Search among 8 lanthanum-doped crystals for one with a substitution energy of 0.8 eV, with a tolerance of 0.1 eV. The substitution energy of each candidate is calculated in turn, with PBE in GPAW. From earlier runs, the change in volume per atom of each candidate is as follows.

| candidate | crystal structure | defect | change in volume (%) |
|---|---|---|---|
| Li | bcc | La-doped, cell of 54 atoms | 1.9 |
| SrAlGaTe4 | I222 | La-doped, cell of 28 atoms | -1.8 |
| CeB6 | Pm-3m | La-doped, cell of 28 atoms | 0.7 |
| SrGa2 | P6/mmm | La-doped, cell of 24 atoms | -1.4 |
| RbCu4S3 | P4/mmm | La-doped, cell of 32 atoms | -5.6 |
| Ca2Ge | I4/mmm | La-doped, +1.5% biaxial strain in the (001) plane, cell of 24 atoms | 0.1 |
| SrC2 | I4/mmm | La-doped, cell of 24 atoms | -2.3 |
| BaCuRuAs2 | I-4m2 | La-doped, cell of 25 atoms | -2.7 |

Earlier results for lanthanum-doped crystals show that those with a larger change in volume per atom mostly have a higher substitution energy. This guides the choice among the candidates.

For La-doped RbCu4S3, the first candidate, the calculated substitution energy is -1.4 eV. Since this falls short, a candidate with a larger change in volume per atom is chosen: La-doped Li (1.9 %), which returns 0.8 eV. That meets the target: La-doped Li comes out at 0.8 eV. Total: two runs.